### Picking a crystal from crystals of space group P1 that contain sulfur by its band gap

Among 11 crystals of space group P1 that contain sulfur, we look for one with a band gap of 0.5 eV, to within 0.1 eV. Calculations use PBE+D3(BJ) in GPAW, one candidate per run. We start from the mean nearest-neighbour distance of each candidate, known from earlier calculations:

```
candidate   mean nearest-neighbour distance (Å)
Se2S7                                      2.12
Se8S                                       2.38
ZrSn3Se3S5                                 2.58
NbWMoS6                                    2.41
ZnCdAsPS6                                  2.21
Si2Se3S                                    2.23
Mo3Se2S4                                   2.43
SeS                                        2.21
SnSeS                                      2.62
TaNbW2S8                                   2.42
Se5S4                                      2.26
```

Earlier results for crystals of space group P1 that contain sulfur show that those with a larger mean nearest-neighbour distance mostly have a smaller band gap. We use this to guide the choice.

Candidate one: Si2Se3S. Result: 1.7 eV.

That result is too high, so a crystal with a larger mean nearest-neighbour distance comes next: ZrSn3Se3S5, whose mean nearest-neighbour distance is 2.58 Å. It gives 0.4 eV.

This is the crystal we were looking for, so the search ends here.